# Searching films that contain selenium for a chosen electron affinity

Among 9 films that contain selenium, one with an electron affinity of 4.04 eV is sought. The tolerance is 0.03 eV. Calculations run one by one with SIESTA and PBEsol. The structures used here come from an earlier relaxation with HSE06.

The following table shows the band gap for each candidate. The values come from earlier calculations.

| candidate | crystal structure | film | band gap (eV) |
|---|---|---|---|
| Zn4CdTeSe4(11-20) | R3m | 6.1 Å | 1.94 |
| MgZnSe2(110) | I-42d | 6.2 Å | 2.53 |
| Pb5Te3Se2(11-20) | R-3m | 8.9 Å | 1.03 |
| Mg6Se5S(010) | C2/m | 11.5 Å | 1.25 |
| HfCu2Se3(110) | C2/m | 11.2 Å | 0.93 |
| Sr5TeSe4(001) | I4/m | 9.4 Å | 2.47 |
| MgSn2Pb2Se5(010) | Imm2 | 12.0 Å | 0.70 |
| Zn3Hg2Se5(100) | Imm2 | 6.2 Å | 1.59 |
| Ag2SiSe3(010) | Cmc2_1 | 10.8 Å | 1.18 |

Earlier results for films that contain selenium show a trend. Those with a larger band gap mostly have a smaller electron affinity. This guides the choice of candidate. The first candidate is Zn4CdTeSe4(11-20). Its electron affinity comes out as 3.71 eV. The result falls short. Next comes Zn3Hg2Se5(100), with a smaller band gap of 1.59 eV. The calculation gives 4.06 eV. This result meets the target of 4.04 eV. The search ends with this crystal.